Which of 9 crystals of space group Imm2 that contain phosphorus has a minimum optical phonon frequency of 36.6 cm⁻¹, within 3.0 cm⁻¹? Runs with PBE in the unnamed plane-wave code test one candidate at a time. Earlier calculations give the volume per atom of each candidate. The table lists them.

| candidate | volume per atom (Å³) |
|---|---|
| AlIn2As2P | 26.3 |
| Ta2AsP | 16.7 |
| Nb2AsP | 16.9 |
| In5As3P2 | 28.3 |
| GaIn2As2P | 26.4 |
| AlGa2P3 | 20.9 |
| GaIn2P3 | 24.5 |
| Al3As2P | 22.6 |
| Ga3Bi2P | 28.7 |

Guide for the search: in earlier results for crystals of space group Imm2 that contain phosphorus, the minimum optical phonon frequency is mostly lower where the volume per atom is larger.

Run 1 is for Nb2AsP. It gives 154.4 cm⁻¹. The result is too high. Next is a crystal with a larger volume per atom: Ga3Bi2P, with 28.7 Å³. It gives 36.3 cm⁻¹. This crystal meets the target. The search is complete.